# Crystals that contain zinc: which one has the wanted band gap

Which of 11 crystals that contain zinc has a band gap of 0.94 eV, within 0.07 eV? Candidates are calculated one at a time with r2SCAN using the unnamed plane-wave code. The structures used here come from an earlier relaxation with PBE.

Below is the mean atomic mass of each candidate, known before the search.

```
candidate      structure  mean atomic mass (u)
Zn3TeS2             P3m1                 64.64
ZrZn2AuPd4          R-3m                105.58
Zn3Cd3Te5S          Pmmm                100.29
ZnGeSb2              R3m                 95.38
K4ZnP2              R-3m                 40.53
Li4Mg2ZnCdAg8       P2/m                 69.82
Zn4Te2SeS             Cm                 78.47
MgZn3Cd2O6            C2                 45.10
ZnPb           CsCl type                136.29
MgZnSi2P3N            P1                 31.60
ZnCdCu2F8           Cccm                 38.07
```

Earlier results for crystals that contain zinc show a trend. Those with a higher mean atomic mass mostly have a smaller band gap. This trend guides the choice of candidates.

1. First, ZnPb is calculated. It gives 0.00 eV.
2. This is too low. So a crystal with a lower mean atomic mass is next: ZnGeSb2, with 95.38 u. It gives 0.00 eV.
3. The last result is too low. A lower mean atomic mass should help, so MgZn3Cd2O6 (45.10 u) is calculated. It gives 0.95 eV.

The search is complete after three runs. This crystal meets the target.